# Search over strain along [010] under uniaxial stress for a target uniaxial stress in Sc2GeTe2Se2 (Imm2)

Sought here is the strain along [010] under uniaxial stress at which Sc2GeTe2Se2 (Imm2) attains a uniaxial stress of 0.70 GPa, within 0.20 GPa, as calculated with PBEsol in GPAW. For this search, the permitted settings are -1, -0.5, +0.5 and +1 % and no others.

The first run, at -1 %, gives -1.58 GPa.

It is known that more stretching needs more tensile stress. As the current value is too low, the next setting is +0.5 %, and it gives 0.73 GPa.

That is close enough to 0.70 GPa, so the search stops after two runs.